Which of the crystals of space group Cm has the minimum direct gap we are after?

Out of 12 crystals of space group Cm, which one comes to a minimum direct gap of 1.691 eV, within 0.040 eV? We check the candidates one after another with GLLB-SC in GPAW. For the geometry, an earlier relaxation with r2SCAN+D3(BJ) was used.

To guide the search, the mean atomic mass of each candidate is listed below:

\begin{tabular}{lr}
\hline
candidate & mean atomic mass (u) \\
\hline
Ga4In2SeS5 & 62 \\
WMo3Se6S2 & 84 \\
Ga6TeSe5 & 78 \\
AlB7N8 & 13 \\
GaIn5Se4S2 & 85 \\
Pt2Sn2SeS7 & 78 \\
In2SeS & 85 \\
Bi3SbTe3Se3 & 137 \\
SnSeS & 77 \\
Ga4Se3S & 68 \\
WMoSe2S2 & 84 \\
ZrHfSe3S & 90 \\
\hline
\end{tabular}

Among crystals of space group Cm, a higher mean atomic mass has mostly gone together with a smaller minimum direct gap in earlier results. That helps decide which candidate to try.

Our first calculation, for Pt2Sn2SeS7, gives 2.050 eV.

That is too high, so the next pick has a higher mean atomic mass: GaIn5Se4S2, at 85 u. It gives 1.272 eV.

The value lies below the target. A crystal with a lower mean atomic mass should help, so WMo3Se6S2 (84 u) is next, giving 1.683 eV.

So this is the crystal we set out to find, and it took three runs to get there.